The target is a density of 8.192 g/cm³ for TlBiSe2 (R-3m), within 0.010 g/cm³, and the setting to find is the biaxial strain in the (0001) plane. The runs used PBEsol in GPAW. Runs are possible only at -1, 0, +1 and +2 %.

The first run, at 0 %, gives 8.290 g/cm³. The value so far is too high. Since stretching a crystal usually lowers its density, the next run was +2 %, which gave 8.158 g/cm³. With the target between the results at 0 % and +2 %, the next setting is +1 %, giving 8.222 g/cm³. No setting reaches the target of 8.192 g/cm³ within the tolerance. The target lies between the results for +1 % and +2 %, which are neighbouring settings, but neither result is close enough. The closest is +1 %, at 8.222 g/cm³. A straight line between the two results reaches 8.192 g/cm³ at about +1.5 %.